**Solving for the biaxial strain in the (0001) plane at which Ba2LaTaO6 (R-3) reaches a target minimum direct gap**

We seek the biaxial strain in the (0001) plane at which Ba2LaTaO6 (R-3) has a minimum direct gap of 3.57 eV, within 0.03 eV. The calculations use PBE in SIESTA. The available settings are 0, +1.5, +3 and +4.5 %. No others can be used.

We start at 0 %. The result is 3.68 eV.

An extreme setting was tried first. The value there is too high. Only one direction is left open. Setting +1.5 % is run next. It yields 3.57 eV. This matches the target of 3.57 eV within the tolerance. The search ends after two runs.